**The search for a specified formation energy among crystals of three elements**

Among 11 crystals of three elements, we seek one with a formation energy of -1.071 eV/atom (within 0.090 eV/atom). Candidates are calculated singly, with SevenNet-l3i5+D3(BJ) in SevenNet, until one meets this. The table below lists the mean nearest-neighbour distance of each candidate, taken from earlier calculations.

| candidate | mean nearest-neighbour distance (Å) |
|---|---|
| Ag8S3O (F-43m) | 2.230 |
| AlGaO3 (R-3) | 1.887 |
| HfGeO4 (Cmmm) | 1.945 |
| GaInAs2 (P3m1) | 2.523 |
| GaInTe2 (P6_3mc) | 2.696 |
| Zn3CdO4 (P3m1) | 2.006 |
| Si5GeN8 (Cc) | 1.738 |
| In6Se5S (Cm) | 2.660 |
| Li9Bi2Sb (Immm) | 2.800 |
| MgZn3O4 (Pm) | 1.981 |
| Hf4SeS7 (P3m1) | 2.541 |

Earlier results for crystals of three elements show that those with a larger mean nearest-neighbour distance mostly have a higher formation energy. This guides the choice of the next candidate.

1. The search begins with GaInAs2, for which the calculation gives -0.215 eV/atom.
2. Since the value exceeds the target, the next candidate should have a smaller mean nearest-neighbour distance. This is Ag8S3O, at 2.230 Å, which yields 0.079 eV/atom.
3. This goes against the rule of thumb: Ag8S3O lies further from the target than before. Mean nearest-neighbour distance is therefore not all that matters, and we carry on. As the result lies above the target, the next choice is Si5GeN8, with a smaller mean nearest-neighbour distance of 1.738 Å. It gives -1.065 eV/atom.

This is the crystal that was sought, so the search stops after three runs.